There are 15 crystals of space group Cmcm that contain sulfur to choose from. We look for one with a density of 6.35 g/cm³, within 0.10 g/cm³, calculating one candidate at a time with MACE-MPA-0 in MACE 0.3.16. The candidates and their known mean atomic masses appear in the table.

```
candidate   mean atomic mass (u)
SnS                           75
CaTe4S                        97
BaZnSO                        63
BaCoSO                        61
RbFe2S3                       49
SrCoSO                        49
CaCoSO                        37
MnSO4                         25
Ga2Tl2Te3S                   120
BaFe2S3                       58
Ni3Se2S                       61
BaPdS2O                       65
Sn2PbSeS2                     98
SrPdS2O                       55
TaSbS5                        66
```

In earlier results for crystals of space group Cmcm that contain sulfur, the mean atomic mass and the density mostly rise together, so a higher mean atomic mass points to a higher density. This rule informs the choice. Starting with SnS, we obtain 4.89 g/cm³. This is too low, so a crystal with a higher mean atomic mass comes next. It is Ga2Tl2Te3S, with a mean atomic mass of 120 u, and it gives 6.39 g/cm³. The tolerance is satisfied. The search ends with this crystal.